### Share of S replaced by Te required for a target lattice parameter b in CdS (wurtzite)

Calculations with PBEsol, carried out in VASP, were used to determine the share of S replaced by Te at which the lattice parameter b of CdS (wurtzite) equals 7.236 Å within 0.030 Å. Calculations are available only at the following settings: 0, 25, 50, 75 and 100 %.

A first calculation at 0 % gives 7.151 Å. A value that is too low at the outermost setting leaves only one direction open. This was the outcome of the first run, and the search continued with 50 %, which gave 7.517 Å. As 0 % and 50 % give values on either side of the target, the next run is at 25 %, with a result of 7.325 Å. For this entry no available setting is accepted. The target, 7.236 Å, falls between the results at 0 % and 25 %, two neighbouring settings, and neither is within the tolerance. The closest value, 7.151 Å, comes from 0 %. On a straight line between the two results the target corresponds to about 12 %.